Calculations with PBEsol in Quantum ESPRESSO 7.5 were used to locate the pressure at which the lattice parameter a of AlGaIn2Se6 (P-6m2) came to 4.1383 Å, within 0.0020 Å. Only the settings 0, 0.5, 1 and 1.5 GPa were available for the calculations.

The search began at 0 GPa, which gave 4.1707 Å. The result was too high, so the next setting was taken on the side indicated by the relation that pressure usually shortens the lattice parameters. 0.5 GPa was then calculated, giving 4.1603 Å. A linear estimate based on the last two runs gave about 1.56 GPa, and the next calculation was made at the nearest setting, 1.5 GPa. It gave 4.1395 Å. The target of 4.1383 Å was thus met within the tolerance, and no further runs were made.